Using G0W0@PBEsol in VASP, I searched for the biaxial strain in the (110) plane at which Zr3HfO8 (P-42m) has a band gap of 5.717 eV, with a tolerance of 0.010 eV. The geometries come from an earlier relaxation with PBEsol. For this part of the report, the only settings that could be modelled were -3, -2, -1 and 0 %.

A first run was made at 0 %, and the result is 5.804 eV. The first run used the setting at one end of the available range, and the value it gave was too high. This meant that only the settings on one side of it were left to try, so the next run used -2 %, which gave 5.649 eV. The last two runs, joined by a straight line, point to about -1.1 %. At -1 %, the closest setting to that, the value is 5.721 eV. The result is within the tolerance of the target, so the search finished after three runs.